# NbN (WC type): the pressure that gives a chosen mean nearest-neighbour distance

At which pressure does the mean nearest-neighbour distance of NbN (WC type) come to 2.236 Å? The tolerance is 0.001 Å. Runs are done with PBE in CP2K 2026.2. The choice is limited to 0, 2.5, 5 and 10 GPa. Runs at other settings are not possible.

Run 1, at 10 GPa: 2.214 Å. Pressure usually brings the atoms closer together. The value so far is too low. So 5 GPa is tried next. It gives 2.225 Å. A straight line through the last two runs reaches the target at about 0.0 GPa. The nearest available setting is 0 GPa. It gives 2.236 Å. The value is within the tolerance. The target was 2.236 Å. Runs made: three runs.